Which of 11 films that contain tin has a work function of 4.13 eV, within 0.03 eV? We calculate the work function with PBEsol in VASP, one candidate after another. Previous calculations already determine the mean nearest-neighbour distance for every candidate, which the table summarises.

| candidate | crystal structure | film | mean nearest-neighbour distance (Å) |
|---|---|---|---|
| AgAuPdSn(100) | Pmn2_1 | 9.4 Å | 2.809 |
| RbSn3(0001) | P6_3/mmc | 8.1 Å | 3.122 |
| SnGeSiC(11-20) | R3m | 5.6 Å | 2.049 |
| ZrNiSn(110) | half-Heusler | 6.4 Å | 2.560 |
| Cd2SnTeSe2(11-20) | P-3m1 | 6.3 Å | 2.822 |
| Sn4PbSe5(100) | I4/mmm | 6.3 Å | 2.821 |
| GeSn3(001) | C2/c | 7.9 Å | 2.888 |
| Ni4Au2SiSn(110) | – | 9 Å, Si at the surface | 2.457 |
| Al3Ni5Sn2(110) | – | 10 Å, Sn at the surface | 2.459 |
| InPdSn(010) | – | 7 Å, Sn at the surface | 2.819 |
| CuAuSn2(10-10) | – | 7 Å, Sn at the surface | 2.639 |

For films that contain tin, earlier results link a larger mean nearest-neighbour distance to a mostly smaller work function, and the search relies on this link.

Our first calculation, for InPdSn(010), gives a work function of 4.30 eV.

The value exceeds the target, so we move to GeSn3(001), whose mean nearest-neighbour distance of 2.888 Å is larger. It gives 4.14 eV.

The result matches the target within the tolerance, which identifies this crystal as the one sought.